# Choosing the biaxial strain in the (100) plane that gives YCrO3 (Pnma) a target strain normal to the plane

This search seeks the biaxial strain in the (100) plane for which the strain normal to the plane of YCrO3 (Pnma) equals 1.862 % within 0.200 %. All runs are MACE-MPA-0+D3(BJ) calculations in MACE. Only the settings -2, -1, +1 and +2 % are available for calculation.

Starting at +1 %, the result is -0.900 %. The last result was too low. The relevant physical fact is that a crystal that is stretched in a plane usually gets thinner across it. Accordingly, -2 % was chosen next. This run gave 1.821 %. This is within the tolerance. The search is complete.